### Finding the share of As replaced by P that gives ScAs (rock salt) a target entropy at 298 K

The target is an entropy at 298 K of 26.7 J/(K·mol of atoms) for ScAs (rock salt), with a tolerance of 0.3 J/(K·mol of atoms). We vary the share of As replaced by P and compute each setting with PET-OMAD-S in UPET. Runs are possible only at 0, 25, 50, 75 and 100 %, and the search therefore stays within this set.

Starting at 0 %, we find 29.7 J/(K·mol of atoms).

An extreme setting opens the search, and its result exceeds the target. The remaining candidates therefore all lie on one side. The protocol now runs 50 % and records 26.9 J/(K·mol of atoms).

The result meets the target of 26.7 J/(K·mol of atoms) within the tolerance, so the search stops here.